### Search for a target Fermi velocity in a set of crystals of two elements

This brief records a search among 11 crystals of two elements for a Fermi velocity of 6.81 ×10⁵ m/s (tolerance 0.40 ×10⁵ m/s). Each candidate is calculated in turn with SIESTA at the LDA level. For each candidate, the mean nearest-neighbour distance has already been calculated. These values are as follows.

```
candidate,structure,mean nearest-neighbour distance (Å)
TaP,WC type,2.5017
FeAg,CsCl type,2.6233
AuSn,CsCl type,2.9916
NbW,R-3m,2.7689
CrSb,NiAs type,2.6759
InSb,I-4m2,3.0016
TaTe2,R-3m,2.7723
MgAg,CsCl type,2.8096
Cu2Ir,I4/mmm,2.5078
PtSn2,fluorite,2.7885
Ga2Pt,P4/mmm,2.5742
```

Previous calculations on crystals of two elements show that a higher Fermi velocity is mostly found together with a larger mean nearest-neighbour distance. The next candidate is chosen with this in mind.

Calculation begins with AuSn, which gives 12.84 ×10⁵ m/s.

Being too high, the last result points to a smaller mean nearest-neighbour distance. Ga2Pt, with 2.5742 Å, is calculated next and gives 7.22 ×10⁵ m/s.

A linear estimate places the target at a mean nearest-neighbour distance of about 2.5437 Å. The closest remaining choice, Cu2Ir with 2.5078 Å, returns 3.87 ×10⁵ m/s.

For the target of 6.81 ×10⁵ m/s, the mean nearest-neighbour distance should lie between 2.5078 Å and 2.5742 Å, according to the results obtained and the rule applied throughout the search. No untried candidate falls within that window, and the search therefore ends here without a result. The closest value, 7.22 ×10⁵ m/s, was found for Ga2Pt.